# Finding the biaxial strain in the (001) plane that gives GaIn3TeSe3 (Pm) a target density

The task is to find the biaxial strain in the (001) plane at which GaIn3TeSe3 (Pm) has a density of 5.58 g/cm³, within 0.01 g/cm³. Calculations with r2SCAN+D3(BJ) in GPAW provide the answer. For this task, you pick your runs from -2.25, -1.5, -0.75 and 0 % and from nothing else.

The search begins at 0 %, which gives 5.47 g/cm³. The current value is too low. From physics we know that stretching a crystal usually lowers its density, so −1.5 % is the sensible next choice. It yields 5.58 g/cm³. The value is within the tolerance, and the search ends after two runs.